Our goal is a crystal with an elastic constant C33 of 534.39 GPa, allowing 20.00 GPa either way. There are 15 crystals that contain nitrogen to choose from, and each calculation, done with PET-OMAD-S in UPET, covers one of them.

We start from the formation energy of the candidates, which earlier calculations provide:

| candidate | formation energy (eV/atom) |
|---|---|
| TiTaNbN3 (P3m1) | -1.43 |
| Zr2NbCN2 (P3m1) | -1.49 |
| In3AsN2 (I-4m2) | 0.07 |
| Sc2CuSiN4 (P-6m2) | -0.84 |
| Sc3GaIn3N7 (R3m) | -0.83 |
| ScAl2N3 (I-4m2) | -1.49 |
| TiZnN2 (P3m1) | -0.96 |
| Ti2TaC2N (P-3m1) | -1.25 |
| CuSbN2 (I-42d) | 0.49 |
| ZrVCN (R3m) | -1.10 |
| W5MoN6 (P3m1) | -0.26 |
| Zr3HfN4 (P-6m2) | -1.93 |
| Ti4NbN5 (R-3m) | -1.81 |
| ZrHfCN (P4/mmm) | -1.52 |
| Ga3In2As4N (R3m) | -0.06 |

For crystals that contain nitrogen, earlier results show the formation energy and the elastic constant C33 mostly moving in opposite directions, so a higher formation energy suggests a lower elastic constant C33. That guides our choice. The first candidate is Sc3GaIn3N7. Its elastic constant C33 comes out as 369.42 GPa. Since the result is too low, ZrHfCN comes next. Its formation energy of -1.52 eV/atom is lower. The calculation gives 530.92 GPa. This crystal meets the target, and we have found it after two runs.